The target is a uniaxial stress of −7.5 GPa for TiO2 (P4_2/mnm), within 0.7 GPa. The setting to vary is strain along [001] under uniaxial stress. Each run uses PBE in VASP. The settings at which a calculation may be performed are restricted to -2, -1, +1 and +2 %.

The search begins at +1 %. There the value is 3.6 GPa.
So far the result was too high. It is known that more stretching needs more tensile stress. That pointed to −1 % as the next setting. The run gave −3.8 GPa.
A linear estimate from the last two runs points to about −2.0 %. The run at −2 % is the nearest possible. Its value is −7.9 GPa.
The target is met within the tolerance. That ends the search after three runs.